Calculations with PBEsol, performed in VASP, are used to locate the thickness of a film with (100) faces at which GaAlN2 (Pca2_1) has a surface energy of 2.051 J/m², within 0.002 J/m². Calculations are available only at the following settings: 5.4, 8.2, 10.9 and 13.6 Å.

The first run, at 8.2 Å, gives 2.029 J/m². The value falls short of the target. Since one point alone gives no direction, a further run follows at 13.6 Å, yielding 2.056 J/m². The target lies between the results at 8.2 Å and 13.6 Å, so the next run is at 10.9 Å, between the two. It gives 2.052 J/m². The result falls within the tolerance, which concludes the search.

For reference, all of the runs discussed so far are collected in the following table, in the sequence in which they were made.

| thickness (Å) | surface energy (J/m²) |
|---|---|
| 8.2 | 2.029 |
| 13.6 | 2.056 |
| 10.9 | 2.052 |